For GaTe (P6_3/mmc), the ionisation energy depends on the number of layers. This search finds the number of layers that gives an ionisation energy of 4.63 eV, within 0.04 eV. The calculations are done with PBE+D3(BJ) in VASP. Only the settings 1, 2, 3 and 4 layers are available for runs.

Run one uses 1 layer. It yields 5.32 eV.

With 2 layers, the second run gives 4.88 eV. It is chosen because the first run, made at the end of the range, gave a value that is too high. Only one side of the range was left to search.

The last step went in the right direction but not far enough. The next run goes further, to 4 layers. It gives 4.61 eV.

The target of 4.63 eV is reached within the tolerance. The search stops after three runs.